We look for the biaxial strain in the (0001) plane that gives MnNiO3 (R-3) a density of 5.852 g/cm³, within 0.007 g/cm³, using PBEsol calculations in VASP. The available runs cover -0.8, 0, +0.8 and +1.6 % and nothing in between.

The search opens at 0 %, where the result is 5.949 g/cm³. The value so far is too high. Since stretching a crystal usually lowers its density, the next setting to try is +0.8 %, which gives 5.897 g/cm³.

A straight line through the last two runs reaches the target at about +1.49 %. The nearest available setting is +1.6 %, which gives 5.848 g/cm³. This result falls inside the tolerance, and the search stops here.